Which of 12 crystals of space group R-3m that contain selenium has a minimum direct gap of 0.596 eV, within 0.050 eV, was determined by calculating the minimum direct gap of the candidates one by one with vdW-DF-cx in SIESTA.

Below, the volume per atom known from earlier calculations is tabulated for each of the candidates.

| candidate | volume per atom (Å³) |
|---|---|
| Bi2Te2Se | 32.92 |
| HfSe2 | 25.04 |
| NaBiSe2 | 27.16 |
| LiBiSe2 | 24.10 |
| MgCdSe2 | 21.93 |
| ScCuSe2 | 24.88 |
| Pb2SeS | 27.93 |
| Ge2TeSe | 24.69 |
| MgIn2Se4 | 27.73 |
| Pb2TeSe | 31.49 |
| MgZnSe2 | 20.04 |
| TlBiSe2 | 29.99 |

Among crystals of space group R-3m that contain selenium, a larger volume per atom has been found in earlier results to go mostly with a smaller minimum direct gap, and the selection was guided accordingly. The first candidate was HfSe2, for which a minimum direct gap of 1.366 eV was obtained. As the value was too high, Pb2TeSe was taken next because of its larger volume per atom of 31.49 Å³. A value of 0.625 eV was obtained. Agreement within the tolerance was thereby obtained, and the search among the crystals was ended after two runs.